We want to find the pressure at which SiGe (zinc blende) has a change in volume per atom of −1.71 %, give or take 0.08 %. The runs use PBEsol in GPAW. Keep in mind that calculations can be run only at 0.5, 1, 1.5 and 2 GPa, so the answer has to be one of these settings.

The search begins at 2 GPa, with a result of −2.29 %.
Because the first run already sat at the end of the range and came out too low, every remaining setting lies on one side of it. We therefore continued with 1 GPa and obtained −1.18 %.
From the last two runs, a linear estimate gives about 1.48 GPa. At 1.5 GPa, the nearest available setting, the result is −1.74 %.
This is within the tolerance, so the search ends here.